Which of 12 crystals that contain silver has an effective electron mass of 0.34 mₑ within 0.01 mₑ? Candidates calculated in turn with r2SCAN using VASP 6.6.1.

Band gap for each candidate, from earlier calculations:

```
candidate	band gap (eV)
SrAgSF (P4/nmm)	1.691
Ag3PO4 (Pnma)	0.590
AgPbI3 (Cmcm)	1.928
Sc2CuAgO4 (P-6m2)	2.065
AgSbS2 (C2/c)	1.585
Ga2CuAgO4 (P-6m2)	0.637
Ag3PS3 (R3c)	1.492
ScAl2Ag3O6 (C2/m)	1.984
Cs2AgAuBr5Cl (Fmm2)	0.628
AgHgPS3 (Cc)	1.409
ZnAg2HgAs2S6 (P1)	1.769
In2Ag2Te3S (C2)	0.575
```

The choice of candidates relies on earlier results for crystals that contain silver, in which a larger band gap has mostly come with a larger effective electron mass. Began with ScAl2Ag3O6, which gives 0.52 mₑ. Above target, so smaller band gap next: AgHgPS3, band gap 1.409 eV, gives 0.54 mₑ. Against the heuristic: AgHgPS3 is further from the target. Band gap is not all that counts. Continuing. To bring the value down, the next choice has a smaller band gap: Ga2CuAgO4, with 0.637 eV, giving 0.45 mₑ. Above target. The next candidate, In2Ag2Te3S, has a smaller band gap of 0.575 eV and returns 0.07 mₑ. This is too low, so the next candidate has a larger band gap: Cs2AgAuBr5Cl, with 0.628 eV. It gives 0.34 mₑ. This crystal fits. No further candidates checked.